**Dependence of the volume per atom of InSe (P6_3/mmc) on share of In replaced by Al**

This search determines the share of In replaced by Al that brings the volume per atom of InSe (P6_3/mmc) to 30.107 Å³ (tolerance 0.200 Å³). Each run is a rev-vdW-DF2 calculation in VASP. Runs are available only at 0, 12.5, 62.5, 75 and 100 %.

A first calculation at 62.5 % yields 26.796 Å³. The value falls short of the target. With a single point the direction is unknown, so the next run is at 12.5 %, giving 29.395 Å³. The last step went the right way but not far enough, so the next run is at 0 %. It gives 30.069 Å³. The result matches the target of 30.107 Å³ within the tolerance, so the search stops after three runs.